Task: find the biaxial strain in the (001) plane at which the minimum direct gap of GeSnSeS3 (P1) reached 1.770 eV, within 0.006 eV. Calculations were run with PBEsol in Quantum ESPRESSO. Runs were possible only at -1.5, 0, +1.5 and +3 %.

The series began at 0 %, with a result of 1.716 eV. Too low. With only one point the direction was not known, so a second run followed at -1.5 %, giving 1.670 eV. From a straight line through the last two points, the target lay at about +1.8 %. At +1.5 %, the nearest available setting, the result was 1.752 eV. The last step went the right way but not far enough, so the next run was at +3 %, further on. It gave 1.780 eV. The search stopped without success. Runs at the neighbouring settings +1.5 % and +3 % fell on either side of the target, 1.770 eV, both outside the tolerance. +3 % was the closer, with 1.780 eV. By linear interpolation the target corresponded to about +2.5 %.